Which pressure gives ScSb3Te3Se3 (Cm) a mean nearest-neighbour distance of 2.759 Å, within 0.001 Å? Runs with PBE in VASP 6.6.1 settle the question. Calculations are available only at the following settings: 0, 1, 2 and 3 GPa.

Starting at 0 GPa, the value comes out as 2.746 Å.

Since the first run sat at the edge of the available settings and fell short, the next run uses 2 GPa from the remaining side. The result is 2.762 Å.

With the target between the values at 0 GPa and 2 GPa, the search moves to 1 GPa, which gives 2.757 Å.

No available setting meets the target of 2.759 Å. The results for the neighbouring settings 1 GPa and 2 GPa bracket it, but neither lies within the tolerance. The closest is 1 GPa, with 2.757 Å. A straight line between the two results reaches the target at about 1.4 GPa.

All runs, in the order performed, are collected in the table below.

```
pressure (GPa)  mean nearest-neighbour distance (Å)
0                                             2.746
2                                             2.762
1                                             2.757
```